**Band gap of Al2Ga2P3N (Cm) as a function of share of P replaced by As**

Sought: the share of P replaced by As that gives Al2Ga2P3N (Cm) a band gap of 1.811 eV, within 0.010 eV. All runs were made with PBE0@PBE in GPAW 26.7.0. The structures used here were obtained beforehand by relaxation with PBE. No settings other than 0, 33.3, 66.7, 83.3 and 100 % were considered in the calculations.

The value obtained in the first run, at 100 %, is 1.731 eV. The extreme setting used first gave too low a value. Consequently, only the settings on one side were left to be tried, and the run with 66.7 % followed, yielding 1.812 eV. The target 1.811 eV is thereby reached within the tolerance, and no further runs were made. An interpolation between the runs gives about 67.1 % for exactly 1.811 eV.